Which of 13 crystals of space group Cm that contain nitrogen has a minimum direct gap of 1.94 eV, within 0.09 eV? To find out, the minimum direct gap is calculated with PBEsol in VASP for one candidate at a time. For every candidate we already know the mean atomic mass, as given in the following table.

```
candidate    mean atomic mass (u)
YScAl4N6                       27
BaSr3Si4N8                     39
Al3Ga2BN6                      26
ScGaIn4N6                      55
Al2InN3                        35
HfSiGeN4                       48
ScGa5N6                        40
ScGa2BN4                       31
Sc5InN6                        35
Ga7As2P3N2                     54
MgAl4SnN6                      28
Sc3AlGa3N7                     34
Al3Ga3As2N4                    41
```

Earlier results for crystals of space group Cm that contain nitrogen show that those with a higher mean atomic mass mostly have a smaller minimum direct gap. We use this to guide the choice among the candidates. The first candidate is BaSr3Si4N8. Its minimum direct gap is 2.76 eV. Too high. Following the rule of thumb, we move to a higher mean atomic mass and calculate HfSiGeN4 (48 u), which gives 0.42 eV. A straight line through the last two results puts the target at a mean atomic mass of about 42 u. Of the candidates left, Al3Ga3As2N4 comes nearest, at 41 u, and it gives 1.90 eV. This value lies within the tolerance of the target, so this crystal is the one we were looking for.